Adjusting biaxial strain in the (010) plane to reach a target strain normal to the plane in TiTaSiGe (Pmm2)

The aim is to find the biaxial strain in the (010) plane that brings the strain normal to the plane of TiTaSiGe (Pmm2) to -1.40 %, within a tolerance of 0.20 %. The calculations are carried out with PBEsol in VASP. No settings other than -1.6, -0.8, +0.8 and +1.6 % could be computed in this series.

A first calculation was made at -1.6 %. It gave 1.62 %. Given that a crystal that is stretched in a plane usually gets thinner across it, a value that is too high indicates on which side the next setting should lie. Accordingly, -0.8 % was chosen and gave 0.83 %.

A linear estimate from the last two results places the target near +1.46 %. The run at +1.6 %, the closest setting available, gave -1.52 %. The target is thus met within the tolerance, and the search concludes.